We search 11 crystals of space group P-43m for an entropy at 298 K of 26.1 J/(K·mol of atoms), within 0.5 J/(K·mol of atoms), calculating one candidate after another with PBEsol in VASP.

For all candidates the mean atomic mass is known in advance:

\begin{tabular}{lr}
\hline
candidate & mean atomic mass (u) \\
\hline
Al4AsN3 & 28.1 \\
ZnCd3S4 & 66.4 \\
In4SbAs3 & 100.7 \\
Ga4SbAs3 & 78.2 \\
Zr3HfNi4Sn4 & 96.8 \\
Li4Zn4AsP3 & 38.1 \\
Mg4Ag4Sb3As & 80.7 \\
In3BP4 & 59.9 \\
Al4SbAs3 & 56.8 \\
NbCu3Se4 & 74.9 \\
Li4Mg3ZnAs4 & 38.8 \\
\hline
\end{tabular}

We can use what is known for crystals of space group P-43m. In earlier results, those with a higher mean atomic mass mostly had a higher entropy at 298 K, so that is how we pick.

Starting with Ga4SbAs3, we get 34.6 J/(K·mol of atoms).

Since that is too high, we choose Al4SbAs3, with a lower mean atomic mass of 56.8 u, and obtain 29.2 J/(K·mol of atoms).

Drawing a line through the last two points, the target sits near a mean atomic mass of 44.5 u. Li4Mg3ZnAs4 comes closest with 38.8 u and gives 27.5 J/(K·mol of atoms).

Too high. We move to a lower mean atomic mass and take Li4Zn4AsP3, with 38.1 u, which gives 25.8 J/(K·mol of atoms).

That matches the target 26.1 J/(K·mol of atoms) within the tolerance, so this is the crystal we wanted.